### Locating the biaxial strain in the (010) plane at which AlGa3P4 (Cm) attains a required density

Using SevenNet with SevenNet-0, we determined which biaxial strain in the (010) plane brings the density of AlGa3P4 (Cm) to 3.55 g/cm³, allowing a deviation of 0.01 g/cm³. Runs are available at -2, -1, 0, +1 and +2 % and at no other settings.

The initial setting of 0 % results in 3.58 g/cm³. Given that stretching a crystal usually lowers its density, and that the value found so far is too high, the search continues at +2 %. The result there is 3.50 g/cm³.

A straight line through the last two runs reaches the target at about +0.8 %. The nearest available setting is +1 %, which gives 3.54 g/cm³. With the target of 3.55 g/cm³ now matched within the tolerance, the search ends after three runs.